For InP (zinc blende) I look for the biaxial strain in the (001) plane that brings the minimum direct gap to 0.519 eV, give or take 0.006 eV, using PBE+D3 in SIESTA. The settings available to me are -0.5, 0, +0.5 and +1 %, and no others.

At 0 % the first run gives 0.631 eV. Too high, and the direction is unknown after one run. Second run at +1 %: 0.515 eV. +1 % meets the target: 0.515 eV, after two runs.